Selecting by bulk modulus from a set of crystals of two elements

The task is to find, among 11 crystals of two elements, one whose bulk modulus is 164.6 GPa to within 7.0 GPa. Each candidate is calculated in turn with SevenNet-l3i5 in SevenNet. The table below lists the volume per atom for each candidate, taken from earlier calculations.

```
candidate    structure  volume per atom (Å³)
GeSn          wurtzite                  29.1
BaCa5             C2/m                  45.3
Ge3N4            Fd-3m                  10.3
Sn3N4           P6_3/m                  17.4
Hf8C5             R-3m                  15.5
MnCu3       Cu3Au type                  12.6
Ga4C              R-3m                  19.6
MnSi         CsCl type                  11.2
Cr3Si            Fm-3m                  11.6
TiO2            P6_222                  20.2
ScN        zinc blende                  14.7
```

We can be guided by a trend seen before in crystals of two elements: those with a larger volume per atom mostly have a lower bulk modulus. We start with Ge3N4. The calculation gives 217.2 GPa. Too high. We therefore choose Sn3N4, whose volume per atom is larger (17.4 Å³), and find 105.0 GPa. From a straight line through the last two results we estimate a volume per atom of 13.6 Å³. The nearest candidate left is MnCu3, with 12.6 Å³, giving 130.0 GPa. The result is below the target. The next candidate should have a smaller volume per atom, so we take MnSi (11.2 Å³) and obtain 162.9 GPa. This is the crystal we were looking for, so the search ends after four runs.